Band gap of ZnS (R3m) as a function of pressure

The question here is at which pressure the band gap of ZnS (R3m) reaches 2.39 eV, within 0.02 eV. We answer it with calculations using PBEsol in Quantum ESPRESSO 7.5. Calculations are available only at the following settings: 0, 3, 6 and 9 GPa.

At 3 GPa, the first run gives 2.27 eV. This value is too low. With only one run we cannot tell in which direction to move, so we try 0 GPa next and get 2.12 eV. A straight line through the two latest points meets the target at roughly 5.4 GPa, so the next run is at the nearest available setting, 6 GPa. It yields 2.40 eV. The result lies within the tolerance, and no further runs are needed.